We want the volume per atom of ZnCdTe2 (R3m) to be 30.046 Å³, within 0.100 Å³. The question is which biaxial strain in the (0001) plane gives this. Calculations with SevenNet-0+D3(BJ) in SevenNet 0.13.0 answer it. The allowed settings are -4.5, -3, -1.5 and 0 %. We cannot run a calculation at any other setting.

Start with 0 %. The calculation returns 31.303 Å³. We have a value that is too high. It is known that stretching a crystal usually gives it more volume. This points to -3 % as the next setting. That run gives 30.326 Å³. The last two runs define a straight line. On it, the target lies at roughly -3.9 %. The closest setting we can use is -4.5 %, which gives 29.813 Å³. No setting meets the tolerance. The target 30.046 Å³ falls between the results for -4.5 % and -3 %, which are neighbouring settings. The closer of the two is -4.5 %. It gives 29.813 Å³. A linear estimate puts the target at about -3.8 %.

The table below lists all runs described above, in the order in which they were made.

```
strain (%),volume per atom (Å³)
0,31.303
-3,30.326
-4.5,29.813
```